The goal is the pressure at which Ti (bcc) has a density of 4.81 g/cm³, to within 0.01 g/cm³. Runs use PBEsol in GPAW 26.7.0. The calculations can be run at 0, 1.5, 3 and 6 GPa and at no other settings.

Starting at 1.5 GPa, the result is 4.87 g/cm³. So far the result is too high. It is known that pressure raises the density, so 0 GPa is the next setting to try. It gives 4.81 g/cm³. This is within the tolerance, so the search ends.